**Selecting a crystal by band gap from crystals of space group P-42m**

Among 11 crystals of space group P-42m, we look for one whose band gap equals 0.904 eV, within 0.100 eV, calculating one candidate after another with r2SCAN in GPAW.

For each candidate, earlier calculations supply the formation energy, shown in the table that follows.

| candidate | formation energy (eV/atom) |
|---|---|
| Zn4TeSe2S | −0.7878 |
| ZnIn2S4 | −0.8416 |
| Cd4TeSe2S | −0.7040 |
| CaZn6CdS8 | −1.0788 |
| Zr3HfO8 | −3.7457 |
| Al4Bi2SbAs | −0.1969 |
| NaLiTiCu2Se4 | −1.0004 |
| Si6GeSn | 0.0799 |
| Zn3Cd3As4 | −0.0136 |
| Cu3AsSe2S2 | −0.2288 |
| Cu2HgI4 | −0.4227 |

Among crystals of space group P-42m, a higher formation energy mostly goes with a smaller band gap, according to earlier results. The search uses this to choose among the candidates. The first candidate is Cu2HgI4, with a band gap of 0.611 eV. Since the value is too low, the next choice is Cd4TeSe2S, with a lower formation energy of −0.7040 eV/atom. The calculation returns 0.936 eV. That identifies the crystal in question, which ends the search after two runs.